Which of 14 crystals that contain tungsten has a formation energy of -0.7544 eV/atom, within 0.1000 eV/atom? The formation energy is calculated with LDA in VASP, one candidate at a time. Earlier calculations give the mean nearest-neighbour distance for each candidate, as follows.

```json
[
  {"candidate": "NbW3O8 (C222)", "mean nearest-neighbour distance (Å)": 1.97},
  {"candidate": "TaWMoP3 (P3m1)", "mean nearest-neighbour distance (Å)": 2.45},
  {"candidate": "Ta3Pt5W2 (P4/mmm)", "mean nearest-neighbour distance (Å)": 2.75},
  {"candidate": "WSO6 (P6/mmm)", "mean nearest-neighbour distance (Å)": 1.75},
  {"candidate": "Hf2WMoO8 (Cmmm)", "mean nearest-neighbour distance (Å)": 1.99},
  {"candidate": "W5Mo3 (R32)", "mean nearest-neighbour distance (Å)": 2.57},
  {"candidate": "WMoSi2Ge2 (Amm2)", "mean nearest-neighbour distance (Å)": 2.61},
  {"candidate": "NbAl6W (P4/mmm)", "mean nearest-neighbour distance (Å)": 2.68},
  {"candidate": "NbCo6W (P-6m2)", "mean nearest-neighbour distance (Å)": 2.43},
  {"candidate": "IrWO4 (Cmmm)", "mean nearest-neighbour distance (Å)": 1.96},
  {"candidate": "HfWCN (P3m1)", "mean nearest-neighbour distance (Å)": 2.19},
  {"candidate": "Ir3Ru3W2 (P-6m2)", "mean nearest-neighbour distance (Å)": 2.68},
  {"candidate": "WPI (P-6m2)", "mean nearest-neighbour distance (Å)": 2.60},
  {"candidate": "Cu2W (P6/mmm)", "mean nearest-neighbour distance (Å)": 2.43}
]
```

The choice is guided by earlier results for crystals that contain tungsten: a larger mean nearest-neighbour distance usually comes with a higher formation energy.

First candidate: Cu2W. Its formation energy comes out as 0.3464 eV/atom. This is too high, so the next candidate has a smaller mean nearest-neighbour distance: Hf2WMoO8, with 1.99 Å. It gives -2.9624 eV/atom. The last two results, joined by a straight line, suggest a mean nearest-neighbour distance of about 2.28 Å. The nearest candidate still available is HfWCN at 2.19 Å. It gives -0.8536 eV/atom. This is within the tolerance, and the search stops at this crystal after three runs.